**The strain along [111] under uniaxial stress that gives Li2InPd (F-43m) a chosen density**

The search varies the strain along [111] under uniaxial stress until the density of Li2InPd (F-43m) matches 5.872 g/cm³ within 0.006 g/cm³, using PBE in VASP 6.6.1. Runs are possible at -2, -1, 0, +1 and +2 % only.

The first run, at 0 %, gives 5.935 g/cm³.

The current value is too high. It is known that stretching a crystal usually lowers its density. This points the search to +1 %, and the run there gives 5.905 g/cm³.

A straight line through the two latest results meets the target near +2.1 %. The closest available setting is +2 %, which gives 5.875 g/cm³.

With this result inside the tolerance, the search concludes after three runs.